# Searching crystals of space group I-42d for a given band gap

Which of these 10 crystals of space group I-42d reaches a band gap of 1.20 eV, within 0.10 eV? We find out by running LDA in CP2K on one candidate after another.

Earlier calculations give us the formation energy of every candidate, listed below.

```
candidate  formation energy (eV/atom)
Hg2TeSe                        -0.169
In2BiAs                        -0.088
Ga2SbP                         -0.262
CdSiP2                         -0.199
MgCN2                          -0.680
MgGeN2                         -0.883
Al2AsP                         -0.566
CdSnSb2                        -0.001
CdSiAs2                        -0.097
MgSiP2                         -0.408
```

Among crystals of space group I-42d, a higher formation energy mostly goes with a smaller band gap, according to earlier results. That helps us pick the next candidate.

The first candidate is MgCN2, and its band gap comes out as 3.97 eV. Since the result is above the target, we pick In2BiAs, with a higher formation energy of -0.088 eV/atom. Result: 0.00 eV. The last two results, joined by a straight line, suggest a formation energy of about -0.267 eV/atom. Nearest among the rest is Ga2SbP with -0.262 eV/atom, and it comes out at 0.84 eV. Drawing a straight line through the two latest results, we expect the target near a formation energy of -0.337 eV/atom. We take MgSiP2 (-0.408 eV/atom) and get 1.29 eV. That matches 1.20 eV within the tolerance, so this crystal is our answer.